The task is to bring the density of CdHgS2 (R3m) to 6.196 g/cm³, within 0.008 g/cm³, by changing the biaxial strain in the (10-10) plane. Each run is a PBEsol calculation in the unnamed code. The available settings are -0.75, 0, +0.75 and +1.5 %. Runs at any other setting are not possible.

The first run, at +0.75 %, gives 6.217 g/cm³.

With the value too high, and knowing that stretching a crystal usually lowers its density, we choose +1.5 %. This run gives 6.179 g/cm³.

We end with the pair +0.75 % and +1.5 %. They are neighbours, and their results lie on either side of 6.196 g/cm³. Neither is within the tolerance. The closer one is +1.5 %, at 6.179 g/cm³. Along a straight line between the two results, the target would be reached at about +1.16 %.